Setting the density of In5Sb2As2P (Imm2) by biaxial strain in the (001) plane

At what biaxial strain in the (001) plane does the density of In5Sb2As2P (Imm2) reach 5.34 g/cm³, within 0.01 g/cm³? Calculations with PBE in VASP answer this. Runs are possible only at -1.5, 0, +1.5 and +3 %.

Start at 0 %. This gives 5.26 g/cm³.
The result is too low, and stretching a crystal usually lowers its density. So -1.5 % is the next setting. It yields 5.34 g/cm³.
That is within the tolerance, so no further run is needed. Total: two runs.